The question here was which of the 12 bismuth-doped crystals reaches a substitution energy of 7.755 eV to within 0.300 eV. I used r2SCAN in VASP 6.6.1 and calculated the candidates one after the other. From earlier calculations, I already knew the distance to the site's neighbours of each candidate. These values are listed here:

```
candidate	crystal structure	defect	mean distance to neighbours (Å)
ZrAg5Sn2	Pmm2	Bi-doped, cell of 32 atoms	3.128
Zr3TiO8	I-42m	Bi-doped, cell of 24 atoms	2.180
Cu2ZnSnSe4	I-4	Bi-doped, cell of 32 atoms	2.759
SnSeS	Imma	Bi-doped, cell of 24 atoms	2.783
Ge2TeSe	R3m	Bi-doped, cell of 28 atoms	2.995
ZrN	NiAs type	Bi-doped, cell of 36 atoms	2.485
TaNb2CN2	P3m1	Bi-doped, cell of 24 atoms	2.448
CdHg2Te3	P3m1	Bi-doped, cell of 24 atoms	2.846
TiO2	Pbcn	Bi-doped, cell of 24 atoms	2.184
Si2Sn	I-4m2	Bi-doped, cell of 30 atoms	2.686
Sb	R-3m	Bi-doped, cell of 32 atoms	3.224
ZnTe	wurtzite	Bi-doped, cell of 36 atoms	3.057
```

Among bismuth-doped crystals, a larger distance to the site's neighbours mostly goes with a lower substitution energy, according to earlier results. This helped me decide which candidate to try.

For Bi-doped Zr3TiO8, the first candidate, I got a substitution energy of 8.795 eV. The value was too high. I therefore picked Bi-doped TiO2, with a larger distance to the site's neighbours of 2.184 Å, and got 7.815 eV. I took this crystal as the answer, having made two runs.